Which of 10 crystals of space group R3 that contain tin has a minimum optical phonon frequency of 82.5 cm⁻¹, within 2.0 cm⁻¹? Candidates are calculated one at a time with PET-OMat-S in UPET.

The table below lists the mean nearest-neighbour distance of each candidate, taken from earlier calculations.

| candidate | mean nearest-neighbour distance (Å) |
|---|---|
| Hf3Nb3SnSb | 2.7976 |
| PtIr3Sn4 | 2.7275 |
| Li2WSnS6 | 2.3954 |
| Si7Sn | 2.3902 |
| Zr3Nb3SnSb | 2.8111 |
| CdCo2SnO6 | 1.9700 |
| Ti3Nb3SnSb | 2.7074 |
| TiCuSn2O6 | 1.9848 |
| FeIr3Sn4 | 2.7119 |
| Ti2MnSnO6 | 1.9689 |

Among crystals of space group R3 that contain tin, a larger mean nearest-neighbour distance has mostly gone together with a lower minimum optical phonon frequency in earlier results, and the choice was made accordingly. The first calculation is for FeIr3Sn4 and gives 64.5 cm⁻¹. Because the result is too low, Li2WSnS6 is calculated next, as its mean nearest-neighbour distance of 2.3954 Å is smaller. It gives 11.8 cm⁻¹. The result for Li2WSnS6 moved away from the target, against the rule of thumb. The mean nearest-neighbour distance therefore does not determine the result alone. Because the result is too low, CdCo2SnO6 is calculated next, as its mean nearest-neighbour distance of 1.9700 Å is smaller. It gives 102.6 cm⁻¹. A straight line through the last two results puts the target at a mean nearest-neighbour distance of about 2.0642 Å. Of the candidates left, TiCuSn2O6 comes nearest, with 1.9848 Å, and it gives 85.6 cm⁻¹. Too high a value calls for a larger mean nearest-neighbour distance. The next candidate, Si7Sn with 2.3902 Å, gives 83.6 cm⁻¹. With this result the search is complete: this crystal is the one required.